### Finding the share of Zn replaced by Mg that gives ZnSe (wurtzite) a target Grüneisen parameter

This page tracks a search for the share of Zn replaced by Mg that brings the Grüneisen parameter of ZnSe (wurtzite) to 0.502 within 0.020, with each run done in VASP at the PBEsol level. The settings open to us are 0, 25, 50, 75 and 100 %, and no runs are possible in between.

At 75 %, the first calculation yields 0.433. Because the result is too low and the trend is not yet known, a second calculation follows at 25 %, with 0.617. The linear estimate from the last two runs is about 56 %. The closest setting we can use is 50 %, which yields 0.515. The result is within the tolerance, which completes the search after three runs.

Below, each run mentioned in the text appears once, in the same order as it was made.

```
share replaced (%)  Grüneisen parameter at 300 K
75                                         0.433
25                                         0.617
50                                         0.515
```